Out of 10 crystals of space group R-3m that contain selenium, we want one whose mean nearest-neighbour distance comes to 2.736 Å, with a tolerance of 0.020 Å. The mean nearest-neighbour distance is computed with r2SCAN in GPAW, one candidate after another. The following table gives the known mean atomic mass for each candidate.

```
candidate  mean atomic mass (u)
YSeF                      62.29
CsBiSe2                  124.96
TlBiSe2                  142.83
Sn2SeS                    87.11
Ge2SeS                    64.07
Cs4SeS                   107.11
AgAu3Se2                 142.79
NaTlSe2                   96.33
MgZnSe2                   61.91
Pb2SeS                   131.36
```

Among crystals of space group R-3m that contain selenium, a higher mean atomic mass mostly goes with a larger mean nearest-neighbour distance, according to earlier results. That helps us decide which candidate to try.

1. For Pb2SeS, the first crystal we try, the result is 3.015 Å.
2. To bring the result down, we choose Cs4SeS, whose mean atomic mass of 107.11 u is lower. Its result is 3.559 Å.
3. The result for Cs4SeS breaks the rule of thumb, a reminder that the mean atomic mass is not the only factor. The search continues. We are above the target. The next crystal, MgZnSe2, has a lower mean atomic mass (61.91 u) and gives 2.685 Å.
4. Fitting a straight line to the last two results gives a mean atomic mass of about 64.55 u. The best match left is Ge2SeS (64.07 u), which comes out at 2.728 Å.

This is the one we were looking for, found after four runs.